Finding the biaxial strain in the (001) plane that gives KLaSn2O6 (P4/mmm) a chosen density

The aim here is to find the biaxial strain in the (001) plane at which the density of KLaSn2O6 (P4/mmm) reaches 5.88 g/cm³, to within 0.01 g/cm³. This was done with calculations using SevenNet-l3i5 in SevenNet. It should be said that runs could only be carried out at 0, +1, +2 and +3 %, and no intermediate settings were considered.

At 0 %, the first calculation gives 6.14 g/cm³. It is known that stretching a crystal usually lowers its density. As the result up to this point was too high, this pointed towards +2 %, which gave 5.97 g/cm³. A straight line through the last two runs reaches the target at about +3.1 %. The nearest available setting is +3 %, which gives 5.88 g/cm³. Since this is within the tolerance, the search stopped at this point, having taken three runs.